Among 11 crystals that contain titanium, the search looks for one with a bulk modulus of 207.96 GPa (within 7.00 GPa). Each candidate is calculated separately with PET-OMAD-S in UPET. Earlier calculations give the formation energy for every candidate, as shown in the following table.

| candidate | structure | formation energy (eV/atom) |
|---|---|---|
| ZrHfTi2Si4Ge4 | C222 | -0.56 |
| ZrTiPd2Si4 | Pm | -0.59 |
| TiNb7N8 | Cmmm | -1.28 |
| Zr2Ti2NbN5 | Immm | -1.77 |
| TiGe | P6_3/mmc | -0.12 |
| Ti2CdPb | I4/mmm | -0.02 |
| TiNbAl4Cu2 | P-4m2 | -0.22 |
| TiAl2B6 | R-3m | -0.38 |
| Ti4Al3Cu | I4/mmm | -0.31 |
| TiTaAg2 | P-6m2 | 0.18 |
| Hf2TiCN2 | P3m1 | -1.66 |

Within crystals that contain titanium, previous results show an opposite trend between the two properties: as the formation energy increases, the bulk modulus mostly decreases. The next candidate is chosen with this in mind. For the first candidate, ZrHfTi2Si4Ge4, the calculation gives 122.55 GPa. That is below the target. The next candidate therefore has a lower formation energy: TiNb7N8, at -1.28 eV/atom, which gives 306.71 GPa. To bring the result down, the search picks a crystal with a higher formation energy: ZrTiPd2Si4 (-0.59 eV/atom). It gives 139.77 GPa. The search ends here without a match. Judging by the results so far and by the rule that guided the search, the wanted crystal should have a formation energy between -1.28 eV/atom and -0.59 eV/atom, but none of the untried candidates lies in that range. The closest result was that of ZrTiPd2Si4, at 139.77 GPa.